The aim is to identify the share of Ta replaced by Nb for which the Young's modulus of Ta6CN2 (P-31m) equals 276 GPa to within 2 GPa. This is addressed by calculations with UPET 0.3.1 at the PET-OMat-S level. The settings accessible to the calculations are restricted to 0, 33.3, 66.7, 83.3 and 100 %.

The initial run is performed at 0 % and gives 304 GPa. A value that was too high was obtained at the extreme setting used first, so that only one side of the range was left to be searched. The calculation with 66.7 % gave 269 GPa. With the target between the values obtained at 0 % and 66.7 %, the next run is placed at 33.3 % and gives 280 GPa. The search was ended without a match. Although 276 GPa lies between the results of 33.3 % and 66.7 %, adjacent in the set of available settings, both deviate by more than the tolerance. The nearest value, 280 GPa, was obtained with 33.3 %, and interpolation places the target at about 45 %.

All runs described above are listed in the following table in the order in which they were performed.

| share replaced (%) | Young's modulus (GPa) |
|---|---|
| 0 | 304 |
| 66.7 | 269 |
| 33.3 | 280 |